For TiMn2 (P6_3/mmc), the aim is a mean nearest-neighbour distance of 2.477 Å, within 0.002 Å, and the quantity to be varied is the biaxial strain in the (0001) plane. The calculations were carried out at the PBE level in VASP. Calculations are, however, available only at -2, -1, 0, +1 and +2 %, so the answer must be drawn from these settings alone.

At 0 %, the calculation yields 2.469 Å. It is known that stretching a crystal usually moves its atoms apart. As the result obtained so far is too low, the search moves accordingly to +1 %, where the value is 2.474 Å. A straight line through the last two runs reaches the target at about +1.6 %. The nearest available setting is +2 %, which gives 2.478 Å. The result lies within the tolerance, so no further runs are needed.